To find the strain along [11-20] under uniaxial stress that brings the volume per atom of InN (wurtzite) to 15.45 Å³ (tolerance 0.01 Å³), we ran a series of r2SCAN calculations in the unnamed plane-wave code. Within this study, runs can be made at -2.4, -1.6, -0.8 and 0 % and at no other setting.

At 0 %, the initial calculation yields 15.59 Å³. At this stage the result was too high. It is known that stretching a crystal usually gives it more volume, so -0.8 % was chosen next, giving 15.54 Å³.

Linear estimation from the last two results places the target near -2.24 %, so we ran -2.4 %, which yields 15.45 Å³. No further settings were tried, as this value falls within the tolerance. The search thus required three runs.